Search for a specified maximum zone-centre phonon frequency without LO shift in crystals of space group P-43m

Which of 12 crystals of space group P-43m has a maximum zone-centre phonon frequency without LO shift of 366.9 cm⁻¹, within 20.0 cm⁻¹? We answer this by calculating the maximum zone-centre phonon frequency without LO shift of one candidate after another with PET-OMat-S in UPET. Values of volume per atom for all candidates, known from earlier calculations, are collected in the table below.

| candidate | volume per atom (Å³) |
|---|---|
| Al4As3P | 22.844 |
| Mg4Se3S | 25.955 |
| Na3SrYSe4 | 32.928 |
| SiC7 | 6.941 |
| Sc3InN4 | 14.999 |
| Al4SbAs3 | 25.150 |
| Ba4GeBr4 | 48.661 |
| Hg4Se3S | 29.840 |
| In4As3P | 28.837 |
| Ga4As3P | 23.057 |
| Sn5C3 | 20.958 |
| Zn3Cd3P4 | 21.521 |

The choice of candidates follows a trend from earlier results for crystals of space group P-43m: a larger volume per atom mostly comes with a lower maximum zone-centre phonon frequency without LO shift.

Sn5C3 is calculated first and gives a maximum zone-centre phonon frequency without LO shift of 458.8 cm⁻¹. Since the result exceeds the target, the next candidate has a larger volume per atom. This is Al4SbAs3 (25.150 Å³), which gives 372.9 cm⁻¹. The search is thus complete after two runs, with this crystal as the result.